The mean nearest-neighbour distance of BiSb3Te3Se3 (Cm) as a function of share of Se replaced by S

At which share of Se replaced by S does BiSb3Te3Se3 (Cm) have a mean nearest-neighbour distance of 2.8715 Å, within 0.0010 Å? Calculations with PBE+D3(BJ) in VASP provide the answer. Runs exist for 0, 16.7, 66.7, 83.3 and 100 % and for no other settings, so the question has to be answered on this grid.

The first run, at 16.7 %, gives 2.9172 Å. The result is too high, but from one point we cannot yet see the direction. A second run at 0 % gives 2.9428 Å. The linear estimate from the last two runs is about 47 %. The nearest available setting is 66.7 %, and there the value is 2.8926 Å.

From a straight line through the two latest points, the target should lie near 95 %. The closest setting available, 100 %, yields 2.8692 Å. The runs at 66.7 % and 100 % fall on either side of the target, so we try 83.3 % between them. This yields 2.8718 Å. This result is close enough to the target of 2.8715 Å, and the search stops after five runs. If we interpolate between the runs, the value 2.8715 Å itself is reached at roughly 85.2 %.